We want a mean nearest-neighbour distance of 1.7053 Å for Ba2CaB2O6 (C2/m), within 0.0009 Å. The setting to change is the biaxial strain in the (001) plane. All runs are PET-OMAD-S calculations in UPET. The available settings are -3, -2, -1 and 0 %. Runs at any other setting are not possible.

At -1 %, the first run gives 1.7118 Å. The last run gives a value that is too high. The next setting follows from the fact that stretching a crystal usually moves its atoms apart. It is -3 %, and it gives 1.6996 Å. A linear estimate puts the target at about -2.1 %. We choose the nearest setting, -2 %. The run gives 1.7058 Å. That is within the tolerance, so the search stops here.